Here we search for the share of Pd replaced by Cu that brings the lattice parameter c of NiAgAuPd (Cm) to 4.712 Å, to within 0.002 Å. Each trial is a calculation with SevenNet-l3i5 in SevenNet. Only 0, 11.11, 16.67 and 25 % are available as settings for the runs, and any answer must be chosen from among them.

We begin with a first run at 11.11 %, which gives 4.694 Å.

The value falls short of the target, but we need a second point to see the trend. At 0 % we obtain 4.712 Å. The result lies within the tolerance, which means the search is finished. Reaching 4.712 Å took two runs.